Finding the biaxial strain in the (001) plane that gives Li2S (antifluorite) a chosen minimum direct gap

This example asks at which biaxial strain in the (001) plane the minimum direct gap of Li2S (antifluorite) equals 3.951 eV, to within 0.020 eV. We answer it by calculations in FLEUR with LDA. The crystal structures were relaxed beforehand with PBEsol, a different method from the one used for these values. Calculations are available only at the following settings: -2, -1, 0, +1 and +2 %.

The search begins at 0 %, where the result is 4.168 eV. This lies above the target. To learn which way the value moves, we add a run at -1 %, and it gives 4.230 eV. That moved away from the target. We therefore turn to the other side and run at +1 %, which gives 4.057 eV. Taking the last two runs and joining them with a straight line, we expect the target at roughly +2.2 %. The closest available setting, +2 %, gives 3.951 eV. With this, the target of 3.951 eV is met within the tolerance, and the search is complete.